## Searching among crystals that contain arsenic for a chosen elastic constant C33

There are 12 crystals that contain arsenic to choose from, and the target is an elastic constant C33 of 144.9 GPa, within 5.0 GPa. Each candidate gets its own PBEsol calculation in GPAW 26.7.0.

As a starting point, here is the mean nearest-neighbour distance of each candidate from earlier calculations.

| candidate | mean nearest-neighbour distance (Å) |
|---|---|
| ZnPbAsP (P3m1) | 2.48 |
| RbSr2AsI2 (P-6m2) | 3.32 |
| Ga2InSbAs2 (I-4m2) | 2.55 |
| ScAlAs2 (P4/mmm) | 2.66 |
| Al2SbAs (R3m) | 2.52 |
| Al4SbAs3 (P3m1) | 2.49 |
| In4SbAs2P (I-42m) | 2.60 |
| GaBSbAs (R3m) | 2.22 |
| CsBa2AsBr2 (P-6m2) | 3.38 |
| Li6BiAs (P4/mmm) | 2.74 |
| AlGaSbAs (P3m1) | 2.52 |
| ScAlAs2 (P-4m2) | 2.51 |

Among crystals that contain arsenic, a larger mean nearest-neighbour distance has mostly gone together with a lower elastic constant C33 in earlier results, and that pattern guides the search.

1. Starting with ScAlAs2 (P-4m2), the calculation gives 98.9 GPa.
2. Since the value is below the target, GaBSbAs follows, its mean nearest-neighbour distance of 2.22 Å being smaller. It returns 192.7 GPa.
3. A straight line through the last two results puts the target at a mean nearest-neighbour distance of about 2.37 Å. Of the candidates left, ZnPbAsP comes nearest (2.48 Å), and it gives 113.7 GPa.

After three runs, the search ends without a match. Judging by the results so far and the rule that steered the search, the crystal being sought should have a mean nearest-neighbour distance between 2.22 Å and 2.48 Å, yet none of the untried candidates falls in that range. The nearest result came from ZnPbAsP, at 113.7 GPa.